# Which of the crystals of space group P2_1/c has the wanted formation energy

The task: among 10 crystals of space group P2_1/c, find one with a formation energy of −3.741 eV/atom, within 0.100 eV/atom. Each candidate is calculated in turn with PBEsol in VASP. We start from earlier calculations. They give the following volume per atom for the candidates.

| candidate | volume per atom (Å³) |
|---|---|
| MgAlPO5 | 12.473 |
| HfO2 | 11.284 |
| BaSnO2 | 19.419 |
| Ca2TaBiO6 | 13.763 |
| Cu2BiS3 | 20.884 |
| La2ZrPbO6 | 15.908 |
| Ag2BiS3 | 23.305 |
| CsInSe3 | 34.591 |
| CaSc2ZrO6 | 12.576 |
| Au2BiS3 | 23.167 |

Earlier results for crystals of space group P2_1/c show a trend. Those with a larger volume per atom mostly have a higher formation energy. This guides the choice.

First up: La2ZrPbO6, with a formation energy of −2.937 eV/atom.

Above target, so the search turns to a smaller volume per atom. MgAlPO5 has 12.473 Å³ and gives −2.810 eV/atom.

The result for MgAlPO5 moved away from the target. The rule of thumb failed here. Volume per atom is not all that counts. The search goes on. Since the result exceeds the target, the next candidate is HfO2, with a smaller volume per atom of 11.284 Å³. Its result is −3.689 eV/atom.

Close enough. This is the crystal with a result near −3.741 eV/atom, and no more candidates are needed.